Tuning the transverse speed of sound of InP (zinc blende) by share of P replaced by Sb

This section determines the share of P replaced by Sb at which the transverse speed of sound of InP (zinc blende) reaches 1.77 km/s, within 0.03 km/s, using MACE-MPA-0 calculations in MACE. Calculations are available only at the settings 0, 25, 50, 75 and 100 %.

At 50 %, the initial run gives 1.93 km/s. The value is above the target, but one result cannot show how the setting should change. A second run at 100 % gives 1.76 km/s. With the result inside the tolerance, the search is complete after two runs.